## Finding the share of Mg replaced by Pb at which CaMgGe (half-Heusler) reaches a target mean nearest-neighbour distance

Using VASP 6.6.1 with PBE, we search for the share of Mg replaced by Pb that gives CaMgGe (half-Heusler) a mean nearest-neighbour distance of 3.07 Å, accepting any result within 0.01 Å of this value. The setup permits computations at 0, 25, 50, 75 and 100 %, and no further settings are included in the series.

The first run, at 75 %, gives 3.04 Å. This value is too low, and since a single run does not show which way to go, a second run is made at 100 %. It gives 3.11 Å. The target of 3.07 Å is bracketed by the results for 75 % and 100 %, two neighbouring settings, but both remain outside the tolerance. Of the two, 75 % comes closest with 3.04 Å. Linear interpolation suggests that the target would be met at about 86 %.